# Target uniaxial stress of SiO2 (P3_221): search over strain along [0001] under uniaxial stress

The strain along [0001] under uniaxial stress at which the uniaxial stress of SiO2 (P3_221) comes to 1.9 GPa, within 0.2 GPa, is sought. Calculations were performed with PBEsol in VASP 6.6.1. No settings other than -2, -1, +1 and +2 % were considered in the calculations.

First, a run at -1 % is performed, giving -0.9 GPa. The next run used +2 %, which gave 1.8 GPa. This setting was chosen on the side indicated by physics, since more stretching needs more tensile stress and the preceding value was too low. The target 1.9 GPa is thereby reached within the tolerance, and no further runs were made.